Worked example: finding the biaxial strain in the (001) plane at which Mg2ZnO3 (I4/mmm) reaches a chosen minimum direct gap

Here is a search problem. For Mg2ZnO3 (I4/mmm), at which biaxial strain in the (001) plane does the minimum direct gap come to 3.29 eV within 0.01 eV? The runs use PBE in CP2K. All crystal structures were first relaxed with PBEsol, and the calculations were then done on those structures. The available settings are limited to 0, +0.75, +1.5 and +2.25 %.

Our first try is at 0 %, and it comes out at 3.42 eV.

We began at one end of the range and got a value above the target. The search can only continue in one direction now. Trying +1.5 % gives 3.30 eV.

We are within the tolerance now, and the search stops.